We look for the biaxial strain in the (001) plane at which FeNiRu2 (C2/m) has an in-plane stress of 6.69 GPa, within 0.80 GPa, using MACE-MPA-0 in MACE. We can run the calculations at -2.4, -1.2, +1.2 and +2.4 %, and at no other settings.

Our first run is at +1.2 %. It yields 3.77 GPa. Because more stretching needs more tensile stress, a value that is too low calls for +2.4 % next. This run gives 7.24 GPa. This meets the target of 6.69 GPa within the tolerance, so no further runs are needed. In total the search took two runs.